### Tuning the lattice parameter b of TiTaAl2 (Pmmm) by pressure

The aim is the pressure that brings the lattice parameter b of TiTaAl2 (Pmmm) to 3.992 Å within 0.002 Å. The calculations use SevenNet-0 in SevenNet 0.13.0. Calculations are available only at 0, 1.5, 3 and 6 GPa.

A first run at 0 GPa returns 4.034 Å. The value so far is too high. Since pressure usually shortens the lattice parameters, the next run used 1.5 GPa, which gave 4.027 Å. Since the last step approached the target without reaching it, we go further, to 3 GPa, and obtain 4.016 Å. From the last two runs, a linear estimate puts the target at about 6.3 GPa. The closest available setting is 6 GPa, which gives 3.992 Å. With this, the search for 3.992 Å is complete after four runs.